I wanted to find the biaxial strain in the (10-10) plane at which the minimum direct gap of SiO2 (P6_222) reaches 9.706 eV, within 0.020 eV, using GLLB-SC calculations in GPAW. The geometries come from a prior relaxation with PBE. I can only run calculations at the following settings: -0.8, 0, +0.8 and +1.6 %.

The first run, at 0 %, gave 9.750 eV. With the value too high and only one run done, I chose −0.8 % as a probe. It gave 9.805 eV. The linear estimate from the two latest runs is +0.64 %. Taking the nearest setting, +0.8 %, I obtained 9.664 eV. I found no setting that gives 9.706 eV within the tolerance. The settings 0 % and +0.8 % are adjacent, and their results lie on either side of the target without reaching it. Of the two, +0.8 % comes closest with 9.664 eV. Interpolating linearly, the target would be reached at about +0.41 %.